### The biaxial strain in the (010) plane required for a given density of ZrHfN2 (Pmma)

The density of ZrHfN2 (Pmma) depends on the biaxial strain in the (010) plane. The setting at which it reaches 10.705 g/cm³, within 0.030 g/cm³, is located here by calculations with PET-MAD-S 1.6 in UPET. Only the settings -3.6, -2.4, -1.2 and 0 % are accessible to calculation.

The search begins at 0 %, where the value obtained is 10.494 g/cm³. The value obtained so far is too low. Since stretching a crystal usually lowers its density, the next run is made at -1.2 %, which gives 10.695 g/cm³. The deviation from the target is within the tolerance, and the search ends here.